Screening crystals that contain zinc for a target minimum optical phonon frequency

We look for a crystal among 11 crystals that contain zinc whose minimum optical phonon frequency is 106 cm⁻¹, to within 3 cm⁻¹. Each candidate is calculated in turn, using PBEsol in VASP 6.6.1.

For each candidate, the bulk modulus is already available from earlier calculations. These values are collected in the following table.

| candidate | bulk modulus (GPa) |
|---|---|
| ZnAg2SiS4 (I-4) | 74 |
| MgZn5O6 (R3) | 141 |
| Sc3Zn2GaO8 (R-3m) | 165 |
| ZnSiO3 (C2/m) | 180 |
| MgZn2SeS2 (Imm2) | 67 |
| YZnPt (I4mm) | 113 |
| CsZnAs (P-6m2) | 33 |
| TiZnN2 (P3m1) | 214 |
| ZnCd3Te4 (P-4m2) | 44 |
| Zn3BeSeS3 (R3m) | 79 |
| Zn3CdSe3S (R3m) | 64 |

Earlier results for crystals that contain zinc show that those with a higher bulk modulus mostly have a higher minimum optical phonon frequency. This trend guides the choice of candidates. The calculation for CsZnAs comes first. It yields 61 cm⁻¹. The target is higher than this result. A candidate with a higher bulk modulus is therefore chosen. MgZn5O6, at 141 GPa, gives 94 cm⁻¹. A straight line through the last two results puts the target at a bulk modulus of about 180 GPa. Of the crystals left, ZnSiO3 comes nearest with 180 GPa, and it gives 108 cm⁻¹. This crystal meets the requirement. The search ends after three runs.